**Which pressure gives YS (rock salt) the right Fermi velocity**

So, for YS (rock salt): which pressure brings its Fermi velocity to 9.103 ×10⁵ m/s, to within 0.007 ×10⁵ m/s? We'll work it out with LDA (VWN), using FLEUR. The structures themselves were relaxed beforehand with PBEsol. Keep in mind that the choices are 0, 0.5, 1 and 1.5 GPa. We can't do a run at any other setting.

First try: 0 GPa, which gives 9.017 ×10⁵ m/s. Here the first run already used the outermost setting and landed too low. With only one side left to try, we take 0.5 GPa, and the result is 9.061 ×10⁵ m/s.

If you draw a straight line through the last two points, it reaches the target near 0.98 GPa. So we go to 1 GPa, the closest available, and get 9.104 ×10⁵ m/s. That lands inside the tolerance around the target of 9.103 ×10⁵ m/s, so we stop.

Here is the whole sequence of runs, first to last.

```
pressure (GPa)  mean Fermi velocity (×10⁵ m/s)
0                                        9.017
0.5                                      9.061
1                                        9.104
```